The question here is which biaxial strain in the (11-20) plane gives MoP (WC type) a density of 7.269 g/cm³, to within 0.020 g/cm³. Calculations with r2SCAN, run in VASP, are used to answer it. The possible settings for a run are limited to -2, -1, 0, +1 and +2 %, so the answer has to be found among these values.

A first calculation at 0 % returns 7.304 g/cm³. Because stretching a crystal usually lowers its density, a result that is too high tells us which side to search next. The protocol takes +1 % and obtains 7.213 g/cm³. The target of 7.269 g/cm³ lies between the results for 0 % and +1 %, which are neighbouring settings, but neither result is within the tolerance. The closest is 0 %, with 7.304 g/cm³. A straight line between the two results reaches the target at about +0.4 %.